# Finding the right share of Sc replaced by Hf for a chosen lattice parameter a in Sc6FeSb2 (P-62m)

The task is to find the share of Sc replaced by Hf at which Sc6FeSb2 (P-62m) has a lattice parameter a of 7.7039 Å, within 0.0070 Å, using PBE calculations in SIESTA. Here the choice is restricted: a run can be set up at 0, 16.7, 66.7, 83.3 and 100 %, but nowhere else.

A first calculation is made at 0 %. It returns 7.6671 Å. With the first run at a limit of the range and its value too low, the remaining candidates all lie on one side. Trying 16.7 % next gives 7.6756 Å. A linear estimate puts the target at about 72 %. With 66.7 % as the closest available setting, the calculation returns 7.6814 Å. Closer, but not close enough. Pushing on to 100 % gives 7.7745 Å. The target lies between the results at 66.7 % and 100 %, so the next run is at 83.3 %, between the two. It gives 7.7161 Å. Here the search comes up empty. Results for the neighbouring settings 66.7 % and 83.3 % enclose the target of 7.7039 Å, but both miss the tolerance. Closest is 83.3 %, at 7.7161 Å, and a straight line between the two results meets the target near 77 %.

Here are all of those runs side by side, in the order in which they were carried out.

\begin{tabular}{lr}
\hline
share replaced (\%) & a (Å) \\
\hline
0 & 7.6671 \\
16.7 & 7.6756 \\
66.7 & 7.6814 \\
100 & 7.7745 \\
83.3 & 7.7161 \\
\hline
\end{tabular}